The question is which strain along [11-20] under uniaxial stress brings the transverse strain of FeBr2 (CdI2 type) to 0.125 %, within 0.030 %. Runs with rev-vdW-DF2 in VASP are used to find it. The available runs cover the settings -1, -0.5, +0.5 and +1 %. No other setting can be run.

The search begins at +1 %, which gives −0.253 %. The last result was too low. The correction follows from the fact that a crystal that is stretched in one direction usually shrinks across it. The next run was made at −0.5 %. This gave 0.126 %.

The result meets the target of 0.125 % within the tolerance. No further run is needed, and the search ends after two runs. Interpolation between the calculated points gives about −0.496 % for exactly 0.125 %.